Runs with PBE in Quantum ESPRESSO 7.5 search for the biaxial strain in the (11-20) plane that brings the band gap of AlGaIn2O6 (P-6m2) to 1.691 eV, within 0.020 eV. At -1.5, 0, +1.5 and +3 % a run is possible, and at no other setting.

Run one: 0 %, giving 1.631 eV.

The value falls short of the target. To find the direction, a second run is made at -1.5 %. Result: 1.728 eV.

No setting hits the target. -1.5 % and 0 % are neighbours, and 1.691 eV lies between their results, but neither result is within the tolerance. Closest is -1.5 %, with 1.728 eV. A straight line between the two reaches 1.691 eV at about -0.9 %.